The search concerned 14 crystals of space group I-4 that contain nitrogen. An elastic constant C13 of 88.0 GPa, with a tolerance of 3.0 GPa, was to be found, and the candidates were calculated one at a time at the PET-OMat-S level with UPET 0.3.1. The mean nearest-neighbour distance of each candidate is known from earlier calculations and is listed below.

| candidate | mean nearest-neighbour distance (Å) |
|---|---|
| SiGe5N8 | 1.819 |
| Si5PbN8 | 1.770 |
| ZnBeGe2N4 | 1.855 |
| GeSn5N8 | 1.994 |
| ZrSi4GeN8 | 1.777 |
| Sc2AlGaN4 | 1.977 |
| ZnSi2GeN4 | 1.874 |
| HfSi5N8 | 1.766 |
| Ge5SnN8 | 1.871 |
| HfC5N8 | 1.403 |
| HfSn5N8 | 2.063 |
| TiSi4GeN8 | 1.773 |
| ScAl2GaN4 | 1.944 |
| Al2GaBN4 | 1.739 |

Among crystals of space group I-4 that contain nitrogen, a larger mean nearest-neighbour distance has mostly been found together with a lower elastic constant C13 in earlier results. The choice of the next candidate is guided by this.

A first calculation for Si5PbN8 gave 165.6 GPa. A result above the target was obtained, so HfSn5N8 was selected, having a larger mean nearest-neighbour distance of 2.063 Å. The calculation gave 87.3 GPa. HfSn5N8 gives 87.3 GPa and thereby meets the target. The search was ended after two runs.